We want to find the thickness of a film with (010) faces at which RhIr3 (C2/m) has a mean nearest-neighbour distance of 2.5872 Å, give or take 0.0030 Å. The runs use PBEsol in the unnamed code. The choice is limited to 4.1, 5.4, 6.8 and 8.1 Å. Runs at other settings are not possible.

At 5.4 Å, the first calculation gives 2.5432 Å.

This is too low, and one run does not tell us which way to go, so a second run is made at 6.8 Å. It gives 2.5797 Å.

Still short of the target, though the direction is right. A run at 8.1 Å gives 2.5880 Å.

Since this is within the tolerance, we stop here.